We search for the strain along [100] under uniaxial stress that brings the volume per atom of MoSiGe (P2_1/m) to 15.400 Å³, with a tolerance of 0.010 Å³. Each run uses PBE in GPAW. Only the settings 0, +1, +2 and +3 % are available for runs.

Starting at 0 % gives 15.149 Å³.

It is known that stretching a crystal usually gives it more volume. The value so far is too low, so the next run uses +2 %, with a result of 15.316 Å³.

The linear estimate from the last two runs is about +3.0 %. We use the closest setting, +3 %, and get 15.400 Å³.

This falls within the tolerance. The search is complete after three runs.